## Matching a desired effective hole mass within crystals of three elements

To find which of 9 crystals of three elements has an effective hole mass of 2.048 mₑ within 0.070 mₑ, calculations with TM in VASP 6.6.1 were carried out candidate by candidate. The following table gives the band gap of the candidates, taken from earlier calculations.

| candidate | structure | band gap (eV) |
|---|---|---|
| Li2SiTe3 | Imm2 | 0.3 |
| Pb2Bi2O7 | Fd-3m | 1.9 |
| MgCN2 | R-3m | 3.8 |
| LiAlC | half-Heusler | 0.7 |
| CdSbO3 | R3 | 1.3 |
| TiSi2C3 | P3m1 | 1.2 |
| LiGaC | half-Heusler | 0.9 |
| Cu2PbO2 | I4_1/amd | 0.7 |
| Ca4H7F | P-43m | 1.1 |

In the search, use was made of the tendency, seen in earlier results for crystals of three elements, of a larger band gap to go mostly with a larger effective hole mass.

For LiGaC, the first candidate, the calculation gave 0.279 mₑ. This result is too low, so a candidate with a larger band gap was taken next: Pb2Bi2O7, with a band gap of 1.9 eV. It gave 4.035 mₑ. Drawing a straight line through the last two results gives a band gap of about 1.4 eV. Calculation of CdSbO3, the nearest remaining candidate at 1.3 eV, yielded 2.085 mₑ. This crystal is thus the one that was looked for, and no further candidates were calculated.